**A target volume per atom among crystals that contain aluminium**

Among 10 crystals that contain aluminium, which one has a volume per atom of 10.2 Å³, within 0.2 Å³? We calculate the volume per atom one candidate at a time with LDA in Quantum ESPRESSO. Each candidate's mean atomic mass is already available, as listed here:

| candidate | mean atomic mass (u) |
|---|---|
| TaAl2 (I4/mmm) | 78 |
| Al3In2As3P2 (R3m) | 60 |
| Sc2AlIn3N6 (P31m) | 45 |
| Al3Cu5 (Cmmm) | 50 |
| Al2CO (P-6m2) | 20 |
| AlInO3 (R3c) | 38 |
| AlCuRu (half-Heusler) | 64 |
| TiTaAl4 (Amm2) | 56 |
| Al2In2PN3 (Pmm2) | 45 |
| ScAlN2 (Cm) | 25 |

What guides the choice is a trend in earlier results for crystals that contain aluminium: where the mean atomic mass is higher, the volume per atom is mostly larger too.

We start with ScAlN2, and its volume per atom comes out as 11.2 Å³. We're above the target, so we pick Al2CO, whose mean atomic mass of 20 u is lower. That gives 10.3 Å³. This is the one we wanted, and the search ends after two runs.